**Setting the biaxial strain in the (010) plane for a given band gap of Si2GeN4 (Cc)**

For Si2GeN4 (Cc), the biaxial strain in the (010) plane is to be found at which the band gap comes to 3.189 eV, with a tolerance of 0.010 eV. The runs are done with PBE in VASP. Only the settings -1, -0.5, 0, +0.5 and +1 % can be used for the runs.

The first run is made at 0 %, and 3.219 eV is obtained.

The result is too high, and the direction cannot be told from a single run. At +1 %, 3.063 eV is then found.

With the target between the values at 0 % and +1 %, +0.5 % is chosen. This yields 3.158 eV.

Since no setting lies between 0 % and +0.5 %, and neither of their results is within the tolerance of the target, the search stops here. The target of 3.189 eV is bracketed by the two results. The closest result is 3.219 eV, at 0 %, and a straight-line estimate gives about +0.25 % for 3.189 eV.